At which biaxial strain in the (10-10) plane does AlAs (wurtzite) have a minimum direct gap of 1.506 eV? We accept a deviation of 0.030 eV. The calculations use PBE in Elk. We did not relax the structures with the same method. The relaxation was done before, with PBEsol. Pick the setting from this list: 0, +1.2, +2.4 and +3.6 %. Other values cannot be run.

First we calculate at +3.6 %. This gives 1.256 eV. The first setting was at the edge of the range. Its result is too low. The remaining settings all lie on one side of it. Next comes +2.4 %, which gives 1.498 eV. This is close enough to 1.506 eV. We stop after two runs.